At which biaxial strain in the (001) plane does W3Mo4 (Fmmm) reach a volume per atom of 16.04 Å³, within 0.03 Å³? I worked this out with EAM calculations in LAMMPS 22 Jul 2025. Keep in mind that the calculations can only be done at -1.6, -0.8, 0, +0.8 and +1.6 %.

The run at -0.8 % came first, with 15.60 Å³.

With the current value too low, and given that stretching a crystal usually gives it more volume, the sensible next step was 0 %. It produced 15.75 Å³.

A straight line through the last two runs reaches the target at about +1.55 %. The nearest setting available is +1.6 %, which gave 16.04 Å³.

That was close enough, so the search ended after three runs.